# Finding the biaxial strain in the (0001) plane at which CaAlSi (P-6m2) reaches a given minimum optical phonon frequency

The minimum optical phonon frequency of CaAlSi (P-6m2) depends on the biaxial strain in the (0001) plane. We seek the setting that gives 121.7 cm⁻¹, within 0.4 cm⁻¹, using calculations with r2SCAN in GPAW. Runs may be carried out at 0, +0.5, +1 and +1.5 %, and at no other settings.

The calculation at 0 %, our starting point, gives 116.0 cm⁻¹. The first run was placed at one end of the range of settings, and its result came out too low. Only settings on one side are left to try, so the search moves to +1 %, which gives 121.9 cm⁻¹. At +1 % we obtain 121.9 cm⁻¹, which is within the required tolerance of the target. This concludes the search after two runs. For reference, interpolation between the runs gives about +0.966 % as the setting for exactly 121.7 cm⁻¹.